The aim is to find the biaxial strain in the (001) plane at which the volume per atom of CoSi (P2_13) reaches 10.61 Å³, to within 0.02 Å³. This is determined from calculations with PW91 in GPAW. Runs can be carried out at -3, -2, -1 and 0 %, and nowhere in between.

The first run, at -1 %, gives 10.84 Å³. At this stage the result is too high. It is known that stretching a crystal usually gives it more volume, so the search moved to -2 %, which gave 10.72 Å³.

A linear estimate from the last two runs puts the target at roughly -2.9 %. The closest setting available is -3 %, and it gives 10.62 Å³. This lies within the tolerance, so the search ends here.